**Tuning the mean nearest-neighbour distance of Ti3Al2Ni3 (Pm) by adjusting the strain along [001] under uniaxial stress**

This search looks for the strain along [001] under uniaxial stress that brings the mean nearest-neighbour distance of Ti3Al2Ni3 (Pm) to 2.5510 Å, with a tolerance of 0.0010 Å, using PET-OMat-S calculations run in UPET. The calculations are restricted to the following settings: -2, -1, 0, +1 and +2 %.

At 0 %, the starting point, the result is 2.5394 Å. The first value is too low. A run at +1 % is needed to establish the direction, and it gives 2.5281 Å. Drawing a straight line through the two most recent points gives roughly -1.0 % for the target. The closest setting we can use is -1 %, and it yields 2.5476 Å. The change was in the right direction but too small, so we go on to -2 % and obtain 2.5504 Å. This is within the tolerance of the target, so the search ends here.